The question is which biaxial strain in the (001) plane brings the density of states near the Fermi level of UWB4 (Cmmm) to 0.83 states/eV per atom, within 0.01 states/eV per atom. Calculations with BLYP in VASP answer it. Before these calculations, each structure was relaxed with PBEsol. The available settings are 0, +1, +2 and +3 %. No others can be run.

Starting at 0 % yields 0.81 states/eV per atom. The first setting lay at the edge of the range. The resulting value was too low. The search could only continue in one direction. It continued with +2 %. The value there is 0.87 states/eV per atom. Fitting a straight line to the last two points puts the target at about +0.7 %. The run at +1 %, the nearest option, gives 0.84 states/eV per atom. This is within the tolerance. The search ends.